The task is to find the biaxial strain in the (100) plane that brings the mean nearest-neighbour distance of SnO2 (rutile) to 2.059 Å within 0.001 Å. To this end, calculations were performed with PBEsol in the unnamed code. Runs are possible at -3.6, -2.4, -1.2 and 0 % and at no other settings.

The initial run was made at 0 % and produced 2.066 Å.

The value obtained so far is too high. Since stretching a crystal usually moves its atoms apart, the next run was made at -1.2 %, which gives 2.059 Å. This lies within the tolerance of the target, and the search is concluded after two runs.